# Finding a target effective hole mass among crystals of three elements

Which of 10 crystals of three elements has an effective hole mass of 2.1 mₑ, within 0.1 mₑ? The effective hole mass is calculated for one candidate at a time, with PW91 in SIESTA.

We start from earlier calculations. They give the following band gap for the candidates.

```
candidate        band gap (eV)
Pb2SO5 (C2/m)              3.0
MgZnO2 (P-4m2)             2.0
BPC2 (P222_1)              0.9
RbAgCl2 (P-3m1)            2.7
Cd4HgS5 (R3m)              0.7
KBrO4 (I4_1/a)             2.6
B7Sb4P3 (R3m)              0.4
MgZn3O4 (Cm)               1.4
Y3NbO7 (Cmmm)              2.6
VGaO4 (Cmmm)               0.4
```

A rule from earlier results applies to crystals of three elements. Those with a larger band gap mostly have a larger effective hole mass. So the band gap guides the choice. The search begins with RbAgCl2. It gives 1.6 mₑ. That is too low. So a crystal with a larger band gap comes next: Pb2SO5, whose band gap is 3.0 eV. It gives 2.1 mₑ. It meets the tolerance. This crystal is the answer, found after two runs.